## Worked problem: a target elastic constant C12 among crystals of three elements

Problem: which of 11 crystals of three elements has an elastic constant C12 of 86.6 GPa, within 4.0 GPa? The elastic constant C12 is calculated with MACE-MPA-0+D3(BJ) in MACE 0.3.16, one candidate at a time.

For each candidate, earlier calculations provide the volume per atom:

| candidate | structure | volume per atom (Å³) |
|---|---|---|
| AlTlSb2 | P-4m2 | 32.562 |
| GaAlSb2 | P-4m2 | 28.801 |
| La2GeI2 | R-3m | 36.105 |
| RbPbI3 | cubic perovskite | 49.989 |
| CaTiO3 | cubic perovskite | 11.533 |
| SiGeN2 | P3m1 | 12.918 |
| Al2CdTe4 | spinel | 28.751 |
| InBi3S6 | R3m | 24.924 |
| Ga4InP5 | R3m | 21.351 |
| ZrHfO4 | I-4m2 | 14.425 |
| YAl3O6 | R3 | 9.688 |

Guide for the choice: in earlier results for crystals of three elements, the elastic constant C12 is mostly lower where the volume per atom is larger. First comes Ga4InP5. Its elastic constant C12 is 54.4 GPa. To bring the value up, SiGeN2 is taken next, since its volume per atom is smaller (12.918 Å³). The result is 88.0 GPa. The search therefore ends here, after two runs, with the crystal that reaches 86.6 GPa.